The band gap of MgO (zinc blende) is to be brought to 4.43 eV, within 0.01 eV. The required thickness of a film with (110) faces is found by runs with HSE06+D3(BJ), done in VASP 6.6.1. Before these calculations, the structures had been relaxed with r2SCAN. Only the settings 6.5, 11.4, 16.3 and 21.2 Å are available for runs.

The first run is made at 6.5 Å. It gives 4.39 eV. Too low a value was returned by the first run. That run had been made at an extreme setting. For this reason the remaining candidates all lie on one side, and 16.3 Å is taken next. The result is 4.49 eV. Since the target falls between the results at 6.5 Å and 16.3 Å, 11.4 Å is used next. This gives 4.43 eV. With this, the tolerance is met after three runs. No further runs are made.